We look for the crystal among 9 chlorine-doped crystals whose maximum gap near the Fermi level is 3.521 eV, within 0.100 eV, and calculate the maximum gap near the Fermi level of one candidate at a time with LDA in the unnamed code. Earlier calculations give the change in volume per atom of each candidate, as the table below lists.

| candidate | crystal structure | defect | change in volume (%) |
|---|---|---|---|
| Cs2Nb2I3Br3 | Amm2 | Cl-doped, cell of 30 atoms | -1.29 |
| In2O3 | Pbcn | Cl-doped, cell of 40 atoms | 3.52 |
| W2Se3S | P3m1 | Cl-doped, cell of 24 atoms | -0.68 |
| ZnO | wurtzite | Cl-doped, cell of 36 atoms | 3.73 |
| Li3PSeS3 | Cm | Cl-doped, cell of 64 atoms | 0.18 |
| LaYO3 | P-3m1 | Cl-doped, cell of 30 atoms | 3.84 |
| La2O3 | C2/m | Cl-doped, −2.4% biaxial strain in the (10-10) plane, cell of 40 atoms | 3.34 |
| Y2O3 | R-3c | Cl-doped, cell of 30 atoms | 3.84 |
| Be2Cd2HgTe5 | R3m | Cl-doped, cell of 30 atoms | -2.45 |

For chlorine-doped crystals, earlier results link a larger change in volume per atom to a larger maximum gap near the Fermi level in most cases, and the search relies on this link. The first candidate is Cl-doped La2O3, and its maximum gap near the Fermi level is 3.391 eV. The result falls short of the target. We turn to a crystal with a larger change in volume per atom, Cl-doped In2O3 with 3.52 %, and obtain 0.931 eV. The result for Cl-doped In2O3 runs against the rule of thumb and moves away from the target. Since the change in volume per atom is not the whole story, the search carries on. To raise the result, the next candidate is Cl-doped LaYO3, whose change in volume per atom of 3.84 % is larger. It gives 3.461 eV. This meets the target of 3.521 eV, so this crystal is the one sought.